Calculations with PBE+D3(BJ) in VASP are used to answer one question: at which strain along [11-20] under uniaxial stress does WMoSe3S (P3m1) reach a volume per atom of 19.383 Å³, within 0.020 Å³? The available settings are limited to -1, 0, +1 and +2 %. Other settings cannot be computed.

At 0 %, the starting point, the value comes out as 19.143 Å³. Here the result is too low. Since stretching a crystal usually gives it more volume, we can tell where to look rather than guess. The next run uses +1 %, and it yields 19.267 Å³.

Drawing a straight line through the last two results, we expect the target near +1.9 %. We run at +2 %, the closest setting available, and obtain 19.387 Å³. We are now within the tolerance, and the search is complete.